Search among crystals that contain lanthanum for a target formation energy

To find which of 11 crystals that contain lanthanum reaches a formation energy of -2.553 eV/atom within 0.100 eV/atom, we ran LDA calculations in VASP 6.6.1, one candidate at a time.

The table below lists the volume per atom of each candidate, taken from earlier calculations.

| candidate | structure | volume per atom (Å³) |
|---|---|---|
| La2YAlO6 | R-3 | 12.553 |
| LaScTaNbO8 | C2 | 11.885 |
| LaGe3 | Cu3Au type | 20.640 |
| La2ScAlO6 | P-6m2 | 13.771 |
| La2AlGaO6 | P4/mmm | 10.878 |
| SrLa2HfO6 | P2_1/c | 14.649 |
| LaYCu2O4 | P2/m | 15.952 |
| La2AlRuS6 | P4/mmm | 19.242 |
| LaTaO4 | P-4m2 | 12.011 |
| LaPt5 | P6/mmm | 18.014 |
| La2AlGaO6 | R-3 | 10.960 |

The choice followed earlier results for crystals that contain lanthanum, in which a larger volume per atom was mostly accompanied by a higher formation energy.

A first calculation for La2ScAlO6 gave -3.656 eV/atom. The value was below the target. We moved to a larger volume per atom and took LaYCu2O4 (15.952 Å³), which gave -2.605 eV/atom. It was within the tolerance, so this crystal was the one sought and the search stopped.